### Minimum direct gap across crystals that contain magnesium: locating a wanted value

Among 12 crystals that contain magnesium, we want one with a minimum direct gap of 1.74 eV, give or take 0.20 eV. The calculations use LAK in VASP and treat one candidate per run. The relaxation of the structures was carried out with r2SCAN, before the calculations reported here. To guide the choice, here is the mean atomic mass of every candidate, known before the search.

| candidate | mean atomic mass (u) |
|---|---|
| Mg3Zn3SeS5 (P3m1) | 42 |
| Y2MgO4 (I4/mmm) | 38 |
| MgCd2S3 (P6_3mc) | 58 |
| Mg3Zn5Se8 (Pm) | 64 |
| MgHg3S4 (Pm) | 94 |
| Mg4HgTe5 (I-4) | 94 |
| MgHf2O5 (Cmcm) | 58 |
| Mg3SiSe (P3m1) | 36 |
| Sr2MgSi2O7 (P-42_1m) | 31 |
| MgCdSe2 (R-3m) | 74 |
| Mg6Sb3As (R-3m) | 59 |
| Sr2MgSn2O7 (P-42_1m) | 46 |

For crystals that contain magnesium, earlier results suggest that the minimum direct gap is mostly smaller when the mean atomic mass is higher. The choice of candidates follows this trend.

For the first candidate, Mg3Zn5Se8, the calculation gives 2.77 eV.

Since the value is too high, we pick MgCdSe2, whose mean atomic mass is higher at 74 u. The calculation gives 1.61 eV.

This crystal therefore meets the target of 1.74 eV, and the search is complete after two runs.